The aim is to find the biaxial strain in the (0001) plane that gives ZnInNiSb (P3m1) a volume per atom of 19.937 Å³, within 0.020 Å³. This is worked out with a series of calculations using PBE in VASP. The possible settings are 0, +0.5, +1 and +1.5 %. Runs at other values are not an option.

We start at 0 % and get 19.803 Å³. Physics gives a clear hint here, since stretching a crystal usually gives it more volume. As the value so far is too low, the next step is +1 %, which yields 20.084 Å³.

A straight line through the last two runs reaches the target at about +0.48 %. The nearest available setting is +0.5 %, which gives 19.943 Å³. With this result inside the tolerance, the search is complete after three runs.